The question is at which strain along [100] under uniaxial stress the density of Ta2W (Fmmm) reaches 18.403 g/cm³, within 0.006 g/cm³. We answer it with LDA calculations in SIESTA. In this protocol, the allowed settings are fixed to -0.75, 0, +0.75 and +1.5 %. Intermediate settings cannot be run.

The starting point is 0 %, with a result of 18.368 g/cm³.
Known from physics: stretching a crystal usually lowers its density. With the current value too low, the search moves to −0.75 % and obtains 18.405 g/cm³.
The result is within the tolerance, which completes the search. In total we made two runs.